**Search for a target minimum direct gap among crystals that contain aluminium**

This section identifies which of 12 crystals that contain aluminium has a minimum direct gap of 2.24 eV, within 0.10 eV. The minimum direct gap is calculated for one candidate at a time with r2SCAN in VASP 6.6.1. A relaxation with PBE preceded these calculations and supplied the crystal structures. The table below lists the candidates together with their known mean atomic mass.

```
candidate          mean atomic mass (u)
YAl2N3 (Cm)                          31
ScAlGaInSe6 (Cm)                     73
Al3InN4 (Cm)                         31
AlCuO2 (P6_3/mmc)                    31
Al3Ga3As4P2 (Cm)                     54
AlGa4SbAs4 (Imm2)                    73
Al2InN3 (Cm)                         35
YAl4N5 (Immm)                        27
YAlSi2O7 (C2/m)                      26
LuTa2AlO8 (P2)                       58
AlIn3P4 (P-43m)                      62
Al4N3F3 (C2)                         21
```

Earlier calculations on crystals that contain aluminium indicate that mean atomic mass and minimum direct gap mostly move in opposite directions: a higher mean atomic mass usually accompanies a smaller minimum direct gap. The candidates are chosen accordingly.

Calculated first, Al3InN4 has a minimum direct gap of 2.63 eV.

Since the result is too high, Al2InN3 is chosen next for its higher mean atomic mass (35 u). Its calculation yields 2.22 eV.

This crystal is therefore the one sought, and the search ends.